The task is to identify which of 8 crystals of three elements has a maximum zone-centre phonon frequency without LO shift of 843.66 cm⁻¹, within 10.00 cm⁻¹. The maximum zone-centre phonon frequency without LO shift is calculated for one candidate at a time with r2SCAN in VASP 6.6.1.

For each candidate, the volume per atom is already known from previous calculations and is listed below.

\begin{tabular}{lr}
\hline
candidate & volume per atom (Å³) \\
\hline
ZrHfC2 (P4/mmm) & 12.757 \\
FeRu2Si (Heusler) & 12.692 \\
ScGaPt2 (Heusler) & 16.151 \\
NiPt2Sn (P4/mmm) & 15.202 \\
Sr6GeO8 (Fm-3m) & 16.852 \\
WSi3C4 (P3m1) & 10.957 \\
Cd5Se2S3 (R3m) & 26.792 \\
NbAlCo2 (P4/mmm) & 12.551 \\
\hline
\end{tabular}

For crystals of three elements, earlier results indicate that the maximum zone-centre phonon frequency without LO shift is mostly lower where the volume per atom is larger. This trend is used to select the next candidate.

Starting with NiPt2Sn, the calculation yields a maximum zone-centre phonon frequency without LO shift of 194.57 cm⁻¹.

To raise the result, the next crystal has a smaller volume per atom: WSi3C4, at 10.957 Å³. Its calculation gives 842.54 cm⁻¹.

This crystal meets the target of 843.66 cm⁻¹ within the tolerance and is the one sought.